To find which of 9 crystals that contain indium had a volume per atom of 22.6 Å³ (tolerance 0.4 Å³), I calculated the volume per atom candidate by candidate using SevenNet 0.13.0 with SevenNet-0.

The table below gives the known mean atomic mass of each candidate.

```
candidate	structure	mean atomic mass (u)
LuGaIn2	P4/mmm	119
InCuAuPd	P3m1	120
Ga5InAs5P	P1	72
VMn3In2B4	Cm	49
BaInF3	cubic perovskite	62
YInO3	C2/m	50
Ga5InP6	R3	54
GaInSbAs	Pmm2	95
Al2Ga3InAs4N2	Cm	59
```

Among crystals that contain indium, earlier results showed mean atomic mass and volume per atom mostly rising together: a higher mean atomic mass usually meant a larger volume per atom. This guided the choice.

1. The first candidate was Ga5InAs5P, and its volume per atom came out as 24.1 Å³.
2. Since the value was too high, I went for BaInF3, with a lower mean atomic mass of 62 u. It came out at 22.3 Å³.

That was within the tolerance of the target, so this crystal was the one I was looking for.